Using PBEsol in Quantum ESPRESSO, we searched for the share of Ag replaced by Li at which the band gap of AgF (CsCl type) came to 7.5 eV, within 0.4 eV. For this question, the available settings were 0, 50, 75 and 100 %, and each run used one of these values.

The search began at 0 %, with a result of 0.0 eV. With the first result too low at the outermost setting, only one direction was left to search. I then ran 75 %, and it gave 1.8 eV. The direction was right but the step was too small. A run further on, at 100 %, gave 7.8 eV. This was within the tolerance of the target, so the search ended.